Selecting a crystal by its effective hole mass from among crystals that contain magnesium

Calculations with PBE in VASP are used to identify which of 17 crystals that contain magnesium has an effective hole mass of 1.029 mₑ, to within 0.070 mₑ. They are done one candidate at a time.

Earlier calculations give the minimum direct gap for each candidate, as shown below.

```
candidate,structure,minimum direct gap (eV)
Mg4CdS5,R3m,2.3
MgIn4CdS8,F-43m,1.4
Mg2Cd2Te3Se,R3m,0.7
CaMgTe4,P2_1/c,1.5
Mg6ZnCdO8,C2/m,2.6
MgO,rock salt,4.5
MgZnSe2,Pmc2_1,1.8
Mg7Te2Se2S3,Imm2,1.9
Mg2Cd3HgTe6,Cm,0.8
MgZn3HgTe5,R3m,0.4
MgCd3SeS3,R3m,1.0
MgZn2Cd2Te5,R3m,0.8
Mg3PbF8,Pm-3m,5.0
BaMg2AsP,P4mm,1.2
MgZn5O6,P-3m1,1.1
Mg3CdO4,P3m1,1.2
Mg2C2S3O3,C2,2.6
```

For crystals that contain magnesium, earlier results indicate that a larger minimum direct gap mostly goes with a larger effective hole mass, and the choice of candidates is guided by this. We begin with Mg2Cd3HgTe6, which gives 0.206 mₑ. The value is below the target, which points to a larger minimum direct gap. Accordingly, Mg7Te2Se2S3 (minimum direct gap 1.9 eV) is calculated and gives 0.608 mₑ. Since the value lies below the target, Mg6ZnCdO8 follows, with its larger minimum direct gap of 2.6 eV. It yields 1.071 mₑ. The result falls within the tolerance, and the search among the crystals stops here after three runs.